### Which share of Fe replaced by Co brings the net spin moment per atom of Fe3NiB2 (Fmm2) to a set value?

At which share of Fe replaced by Co does the net spin moment per atom of Fe3NiB2 (Fmm2) reach 0.378 μB, within 0.030 μB? You answer this with PBEsol calculations in GPAW. For this task, you pick your runs from 0, 33.3, 66.7 and 100 % and from nothing else.

The search begins at 66.7 %, which gives 0.611 μB.

This lies too high. To learn which way the value moves, a second run at 33.3 % follows, giving 0.841 μB.

Wrong direction: the next run, at 100 %, lies on the other side and gives 0.375 μB.

The value is within the tolerance, and the search ends after three runs.

If you interpolate between the runs, you get about 99.6 % for exactly 0.378 μB.